### What biaxial strain in the (0001) plane gives ZrSiC2 (P3m1) the effective hole mass we want?

At which biaxial strain in the (0001) plane does the effective hole mass of ZrSiC2 (P3m1) reach 0.8 mₑ, give or take 0.1 mₑ? Calculations with r2SCAN in the unnamed plane-wave code can answer that. The possible settings are -1.6, -0.8, 0, +0.8 and +1.6 %. Runs at other values are not an option.

The first run, at 0 %, gives 1.2 mₑ. That lies above the target. To see which way to go, a second run is made at +0.8 %, and it gives 1.3 mₑ.

That step went the wrong way, so the next run is on the other side, at −0.8 %. It gives 1.1 mₑ. This is closer, but not there yet. The next run goes further, to −1.6 %, and gives 0.8 mₑ. That is close enough, and the search ends.